Using PBE in VASP, we seek the pressure for which the mean nearest-neighbour distance of Cs2Pb2I3Cl3 (P-4m2) comes to 3.078 Å, allowing a tolerance of 0.010 Å. Because the runs could be performed only at 0, 1.5, 3 and 6 GPa, the search for the wanted value is restricted to these settings.

Starting at 6 GPa, the calculation returns 2.995 Å.

The value so far was too low. Because pressure usually brings the atoms closer together, the next run used 1.5 GPa, which gave 3.138 Å.

The straight line through the two latest points crosses the target at about 3.4 GPa, and the nearest available setting, 3 GPa, yields 3.079 Å.

The value is therefore acceptable, and the search concludes after three runs in total.